Goal: find which of 12 crystals that contain boron comes to an electronic permittivity of 2.947, within 0.300. I ran PBE in VASP, one candidate after another. For each candidate, the band gap from earlier calculations is as follows.

| candidate | band gap (eV) |
|---|---|
| Al2B3As5 (C2) | 0.990 |
| B2TeS2 (I4_1md) | 1.807 |
| Na2ZrAlBO6 (R3m) | 3.010 |
| BSbO4 (P3_121) | 2.246 |
| NaBF4 (Cmcm) | 7.827 |
| BaAl2B2O7 (R32) | 4.674 |
| Na4B2O5 (C2/c) | 3.681 |
| BaTiB2O6 (R-3) | 2.449 |
| BAs (wurtzite) | 1.145 |
| LiGeBO4 (I-4) | 4.488 |
| ScAlB2N4 (Pm) | 1.868 |
| AlGaInBN4 (Pm) | 1.435 |

I chose the next candidate using a trend from earlier results for crystals that contain boron: where the band gap is larger, the electronic permittivity is mostly lower.

I started with BAs, which gives 9.681.

Too high. I moved to BaAl2B2O7, whose band gap is larger at 4.674 eV, and got 2.498.

By a straight line through the two latest results, the target lies near a band gap of 4.453 eV. So next is LiGeBO4, at 4.488 eV: 3.030.

This is the crystal I was looking for, so the search ends here.